We search for the strain along [0001] under uniaxial stress that brings the volume per atom of ZrMoCN (P3m1) to 11.23 Å³ within 0.01 Å³, using LDA in CP2K. The available runs cover -3, -1.5, 0, +1.5 and +3 % and no settings in between.

We start at 0 % and obtain 11.15 Å³. The current result is too low, and stretching a crystal usually gives it more volume. The search therefore tries +1.5 % next and obtains 11.18 Å³.

From the last two runs, a linear estimate gives about +4.0 %. The closest setting is +3 %, and it gives 11.23 Å³. This lies within the tolerance around the target of 11.23 Å³, so the search stops after three runs.